# Share of Br replaced by Cl and the density of BeBr2 (Ibam)

This entry tracks a search over share of Br replaced by Cl for BeBr2 (Ibam). The target is a density of 3.53 g/cm³ within 0.07 g/cm³, and each run uses r2SCAN+D3(BJ) in VASP. Runs can be done at 0, 25, 50, 75 and 100 % only.

The search starts at 50 %, which gives 2.84 g/cm³. That is too low, and one run does not show which way to move, so a second run goes at 25 %. It gives 3.19 g/cm³. Drawing a straight line through the two latest results puts the target at about 1 %, so 0 % is used as the nearest available setting. Result: 3.54 g/cm³. This meets the tolerance. Search finished.